Finding the share of S replaced by Se that gives MgCdS2 (P3m1) a target band gap

At which share of S replaced by Se does the band gap of MgCdS2 (P3m1) reach 1.773 eV, within 0.030 eV? You answer this with PBEsol calculations in the unnamed plane-wave code. You can run the calculation only at 0, 25, 50, 75 and 100 %.

Run one uses 0 % and returns 1.899 eV.

The first value is too high, and the setting behind it already lies at the edge of the range. The remaining candidates all lie on one side, and 25 % comes next. It yields 1.769 eV.

That meets the target within the tolerance. The search ends here, after two runs.

Exactly 1.773 eV corresponds to about 24.2 %, interpolated between the runs.